### Finding a crystal with a target band gap among sheets that contain aluminium

The question here is which of 13 sheets that contain aluminium has a band gap of 0.458 eV, within 0.100 eV. The band gap was calculated with PBEsol in VASP 6.6.1, for one candidate at a time.

Earlier calculations give the mean nearest-neighbour distance of every candidate. These values are collected in the table below.

```json
[
  {"candidate": "AlClO", "mean nearest-neighbour distance (Å)": 2.01},
  {"candidate": "Al6Se5S", "mean nearest-neighbour distance (Å)": 2.40},
  {"candidate": "NbAlAs2Cl2", "mean nearest-neighbour distance (Å)": 2.42},
  {"candidate": "AlBCO", "mean nearest-neighbour distance (Å)": 1.71},
  {"candidate": "CaAl2S4", "mean nearest-neighbour distance (Å)": 2.29},
  {"candidate": "Al3BN4", "mean nearest-neighbour distance (Å)": 1.62},
  {"candidate": "Al6TeSe3S2", "mean nearest-neighbour distance (Å)": 2.41},
  {"candidate": "Al3GaIn2Te2Se4", "mean nearest-neighbour distance (Å)": 2.53},
  {"candidate": "AlGa2Sb3Te9", "mean nearest-neighbour distance (Å)": 2.84},
  {"candidate": "BeAl2S4", "mean nearest-neighbour distance (Å)": 2.23},
  {"candidate": "TaNb3Al4Te16", "mean nearest-neighbour distance (Å)": 2.76},
  {"candidate": "AlPS3", "mean nearest-neighbour distance (Å)": 2.24},
  {"candidate": "Al6Te5Se", "mean nearest-neighbour distance (Å)": 2.58}
]
```

The choice is guided by earlier results for sheets that contain aluminium: those with a larger mean nearest-neighbour distance mostly have a smaller band gap.

1. Starting with Al6TeSe3S2, we obtain a band gap of 1.946 eV.
2. The value lies above the target. A crystal with a larger mean nearest-neighbour distance is therefore next: TaNb3Al4Te16, whose mean nearest-neighbour distance is 2.76 Å. It gives 0.000 eV.
3. A straight line through the last two results puts the target at a mean nearest-neighbour distance of about 2.68 Å. Of the candidates left, Al6Te5Se comes nearest (2.58 Å), and it gives 1.656 eV.

The search did not yield a suitable crystal for the target of 0.458 eV. Based on the values obtained and the rule used to choose candidates, such a crystal should have a mean nearest-neighbour distance between 2.58 Å and 2.76 Å. There is no untried candidate in this range. The nearest value was that of TaNb3Al4Te16, 0.000 eV.